Here 12 crystals that contain aluminium are checked one at a time for a band gap of 3.46 eV, to within 0.09 eV, using revPBE+D3(BJ) in Quantum ESPRESSO 7.5. Relaxation of the structures was done separately, with PBEsol. For guidance, here is the known mean atomic mass of each candidate.

```
candidate            mean atomic mass (u)
AlBAsN (R3m)                        31.68
Al3InSb3As (R3m)                    79.50
Al3In2BN6 (P1)                      33.79
AlGaInAs3 (P3m1)                    72.72
AlIn5N6 (Cm)                        57.09
Al5In3Bi2Sb4P2 (Cm)                 90.39
GaAl3N4 (P3m1)                      25.84
InAlN2 (Cm)                         42.45
Al2AsP (Pmn2_1)                     39.96
Al3Ga2Sb2As3 (R3m)                  68.87
Al2GaAsP2 (P3m1)                    43.43
Al2SbP (R3m)                        51.67
```

Among crystals that contain aluminium, a higher mean atomic mass has mostly gone with a smaller band gap in earlier results. That guides the choice here.

The first candidate is AlBAsN. Its band gap comes out at 0.32 eV. That is below the target. A crystal with a lower mean atomic mass should help, so GaAl3N4 (25.84 u) is next, giving 3.42 eV. That matches 3.46 eV within the tolerance, so this is our crystal.